# Films with (100) faces screened by electron affinity

Which of 12 films with (100) faces has an electron affinity of 2.478 eV, within 0.100 eV? We calculate the electron affinity with MS2 in VASP 6.6.1, one candidate at a time. The crystal structures were relaxed beforehand with a different method, r2SCAN.

First, the band gap of every candidate. Earlier calculations give these values:

| candidate | crystal structure | film | band gap (eV) |
|---|---|---|---|
| MnSeO3(100) | Pnma | 12.0 Å | 1.688 |
| CaSO4(100) | Cmcm | 10.5 Å | 6.098 |
| YSc4N5(100) | I4/m | 14.4 Å | 0.550 |
| BiPO4(100) | Cmcm | 10.5 Å | 3.406 |
| SiO2(100) | P4_12_12 | 5.0 Å | 6.299 |
| HfSnO4(100) | Cmmm | 10.2 Å | 1.409 |
| Al2O3(100) | C2/m | 5.8 Å | 4.764 |
| PbO2(100) | rutile | 12.5 Å | 0.285 |
| ZrO2(100) | P4_2/mnm | 9.7 Å | 4.248 |
| HfSi4C5(100) | I-4 | 10.6 Å | 0.177 |
| Zn2CdSeS2(100) | I-4m2 | 9.9 Å | 2.055 |
| MgSb2O6(100) | P4_2/mnm | 4.7 Å | 2.165 |

Earlier results give us a rule of thumb for films with (100) faces. When the band gap is larger, the electron affinity is mostly smaller. This guides which candidate we try.

First candidate: PbO2(100). Its electron affinity is 7.421 eV. That is too high. So next we pick a crystal with a larger band gap: SiO2(100), at 6.299 eV. It gives 2.448 eV. This is the crystal we were looking for.